At which biaxial strain in the (100) plane does the band gap of Si2SnO6 (C2/c) come to 6.113 eV, within 0.002 eV? Runs with GLLB-SC in GPAW were made to find out. These calculations used structures relaxed previously with PBEsol. The set of settings was fixed in advance at -1, -0.5, 0, +0.5 and +1 %, so runs could be made at these values only.

At 0 %, the first run gave 6.097 eV. Too low so far. One run alone could not show the direction, and a second was made at +0.5 %, with 6.072 eV.

A straight line through the last two runs reached the target at about -0.32 %. The nearest setting available, -0.5 %, gave 6.113 eV. This was close enough to 6.113 eV, and the search was closed after three runs.